Volume per atom of SiC (R3m) as a function of biaxial strain in the (0001) plane

Target: a volume per atom of 10.816 Å³ (within 0.020 Å³) for SiC (R3m). The biaxial strain in the (0001) plane is varied and each setting is calculated with SevenNet-0 in SevenNet. Calculations are available only at -1, 0, +1 and +2 %.

The first run, at 0 %, gives 10.495 Å³.

The current result is too low, and stretching a crystal usually gives it more volume. The search therefore moves to +2 %. This gives 10.824 Å³. This value is close enough to 10.816 Å³, so no further runs are needed. Total: two runs.